Matching a target band gap within a set of crystals of space group C2

Which of 12 crystals of space group C2 has a band gap of 3.51 eV, within 0.20 eV? We calculate the band gap with revPBE in Quantum ESPRESSO, one candidate at a time. The crystal structures were relaxed beforehand with PBE.

For every candidate, we already know the mean atomic mass:

| candidate | mean atomic mass (u) |
|---|---|
| SnSiO4 | 35.1 |
| Si3Pb2C5 | 55.9 |
| LaTa2AlO8 | 54.6 |
| In4Ag3AuI4N4 | 96.5 |
| HfSi3O8 | 32.6 |
| ScInSi2O7 | 29.8 |
| TiSiO4 | 23.3 |
| Sn3Pb2C5 | 83.1 |
| CdHg2Te3 | 149.4 |
| SiGeO4 | 27.5 |
| HfSn3O8 | 55.2 |
| HfSiO4 | 45.1 |

For crystals of space group C2, a higher mean atomic mass mostly means a smaller band gap. We use this to choose the next candidate.

We calculate TiSiO4 first. It gives 3.84 eV. This is too high. So the next crystal should have a higher mean atomic mass. We take ScInSi2O7, with mean atomic mass 29.8 u. It gives 3.62 eV. That matches the target. The search stops here.